This entry records a search for the pressure at which Sr2CaMoO6 (Fm-3m) attains a volume per atom of 13.90 Å³ to within 0.03 Å³, using PET-OMat-S in UPET. Calculations for this entry are available only at 0, 1.5, 3 and 4.5 GPa.

Starting at 0 GPa, the calculation gives 14.42 Å³.

Given that pressure lowers the volume per atom, a result that is too high calls for a move toward 1.5 GPa. The run there gives 14.23 Å³.

A linear estimate from the last two results puts the target near 4.1 GPa, so the next run is at 4.5 GPa, the closest setting available, and gives 13.90 Å³.

This meets the target of 13.90 Å³ within the tolerance, and the search is complete.

For reference, every run mentioned so far appears below, in the sequence in which it was performed.

| pressure (GPa) | volume per atom (Å³) |
|---|---|
| 0 | 14.42 |
| 1.5 | 14.23 |
| 4.5 | 13.90 |